# Screening crystals of space group I-4 for a wanted formation energy

Goal: a formation energy of -0.8140 eV/atom ± 0.1000 eV/atom among 15 crystals of space group I-4. Candidates are calculated one by one (MACE-MPA-0+D3(BJ), MACE 0.3.16). Known mean nearest-neighbour distances of the candidates, from earlier calculations:

```
candidate,mean nearest-neighbour distance (Å)
NaLaZrHfO6,2.168
ZnCu2GeTe4,2.572
HfGe2SnO8,1.845
ZrHfSi2O8,1.743
Al4As3PO16,1.679
Ga2CuAgSe4,2.443
SiGeSn2O8,1.791
ZrSiGePbO8,1.805
Al2CuAgSe4,2.429
AlGaCu2S4,2.272
SiGe5N8,1.815
Ga2HgTe4,2.671
In2CuAgSe4,2.491
KLaAu4O8,2.108
MgZrHfPbO6,2.150
```

For crystals of space group I-4, earlier results link a larger mean nearest-neighbour distance mostly to a higher formation energy. The next candidate is picked accordingly.

First: ZrHfSi2O8, giving -3.3354 eV/atom. Too low. Next is Ga2CuAgSe4, whose mean nearest-neighbour distance is larger (2.443 Å). Result: -0.4440 eV/atom. The last two results, joined by a straight line, point to a mean nearest-neighbour distance near 2.353 Å. Al2CuAgSe4, at 2.429 Å, comes nearest and gives -0.5834 eV/atom. Too high. Next is NaLaZrHfO6, whose mean nearest-neighbour distance is smaller (2.168 Å). Result: -3.4208 eV/atom. Too low, hence AlGaCu2S4, with mean nearest-neighbour distance 2.272 Å, which is larger. It gives -0.7714 eV/atom. This is the crystal sought. The search took five runs.